Among 14 crystals of space group P-3m1, the aim was a Young's modulus of 94.2 GPa to within 20.0 GPa. Each candidate was calculated in turn with PBEsol in Quantum ESPRESSO. Each candidate's volume per atom, taken from earlier calculations, is given in the table.

| candidate | volume per atom (Å³) |
|---|---|
| HfTi2N3 | 10.030 |
| In3Te2S | 26.360 |
| BaAl2C2 | 15.053 |
| CsRb2I3 | 42.830 |
| AlGa2N3 | 9.045 |
| CsAu3Se2 | 29.414 |
| AlIn2N3 | 11.099 |
| Y3Ag2Ir | 21.518 |
| Sc2AlN3 | 10.205 |
| SnPb2S3 | 24.957 |
| Sc3Rh2Ru | 16.018 |
| ScGaCu2O4 | 11.730 |
| Ba2SrHg3 | 32.901 |
| Be2CdN2 | 8.856 |

Earlier results for crystals of space group P-3m1 showed that those with a larger volume per atom mostly had a lower Young's modulus, and this guided the choice.

The Young's modulus of CsRb2I3, the first candidate, was 19.2 GPa. This was too low, so the next candidate had a smaller volume per atom: Ba2SrHg3, at 32.901 Å³. It gave 41.5 GPa. A straight line through the last two results put the target at a volume per atom of about 9.437 Å³. Of those left, AlGa2N3 came nearest, at 9.045 Å³, and gave 413.5 GPa. The linear estimate pointed to a volume per atom of about 29.521 Å³. Among the remaining candidates, CsAu3Se2 was nearest with 29.414 Å³, and it gave 16.8 GPa. From a straight line through the two latest results, the target lay near a volume per atom of 25.440 Å³. We took SnPb2S3, at 24.957 Å³, and obtained 84.6 GPa. That matched the target of 94.2 GPa, so the search stopped after five runs.